The search concerns TiNb2MoN4 (P3m1) and asks which biaxial strain in the (11-20) plane brings its density to 7.651 g/cm³, within 0.010 g/cm³. The answer is obtained from r2SCAN calculations in VASP. Calculations are available only at -1, -0.5, 0, +0.5 and +1 %.

The first run, at 0 %, gives 7.722 g/cm³. Because stretching a crystal usually lowers its density, a value that is too high points to +0.5 % as the next setting. This run gives 7.672 g/cm³. The direction of the last step was correct, but its size was not sufficient. A run further on, at +1 %, yields 7.621 g/cm³. The search ends without a setting that satisfies the tolerance. Settings +0.5 % and +1 % are neighbours, and the target of 7.651 g/cm³ lies between their results. Of these, +0.5 % comes closest, at 7.672 g/cm³. Interpolating linearly, the target would be reached near +0.71 %.